We searched for the pressure at which ScAl3 (Cu3Au type) had an elastic constant C11 of 215 GPa, allowing a deviation of 6 GPa. All runs used PBEsol in VASP. We restricted ourselves to 0, 5, 10, 15 and 20 GPa, because no calculations could be carried out at any other setting.

We started at 0 GPa and got 185 GPa. We had started at one end of the range, and the result there was already too low. Because no setting lay further out on that side, the search could only continue in the other direction. The next run used 5 GPa and returned 217 GPa. The value lay within the tolerance, and the search was complete after two runs. By interpolating between the runs, we found that the value would be exactly 215 GPa at about 4.69 GPa.